**A scan over the pressure to reach a wanted lattice parameter a for Mn5FeSn2 (Amm2)**

Using the unnamed code with PBEsol, we search for the pressure at which Mn5FeSn2 (Amm2) has a lattice parameter a of 4.136 Å, to within 0.004 Å. Runs can be done at 0, 5, 10 and 15 GPa, but not at any setting in between or beyond.

The search begins at 5 GPa, with a result of 4.189 Å.

So far the value is too high. Since pressure usually shortens the lattice parameters, the next setting to try is 10 GPa, which gives 4.161 Å.

A linear estimate from the last two runs points to about 14.5 GPa. We use 15 GPa, the nearest setting we can run, and obtain 4.136 Å.

This lies within the tolerance, and we stop here after three runs.

The table below lists every run described above, in the order in which they were made.

| pressure (GPa) | a (Å) |
|---|---|
| 5 | 4.189 |
| 10 | 4.161 |
| 15 | 4.136 |